The biaxial strain in the (110) plane giving NaLaHf2O6 (I-42m) a density of 7.800 g/cm³ (within 0.020 g/cm³) is sought. Each run uses PBE in VASP 6.6.1. Runs are available only at -2, -1, 0, +1 and +2 %.

Start at 0 %. Result: 7.577 g/cm³.
Value so far is too low. Since stretching a crystal usually lowers its density, the next setting is -2 %, which gives 7.794 g/cm³.
That meets the tolerance. No further runs needed.